We search for the share of As replaced by Sb that sets the volume per atom of Ga5As3N2 (C2) to 19.112 Å³ within 0.100 Å³. Each run uses MACE-MPA-0 in MACE. Calculations are available only at 0, 33.3, 66.7 and 100 %.

We start at 0 %. This gives 18.323 Å³. A value that is too low results from the first, extreme setting. Only the settings on one side stay in play. 66.7 % follows and gives 20.048 Å³. We draw a straight line through the last two results. It reaches the target at about 31 %. At 33.3 %, the nearest option, we obtain 19.147 Å³. The search is complete after three runs, as this result lies within the tolerance.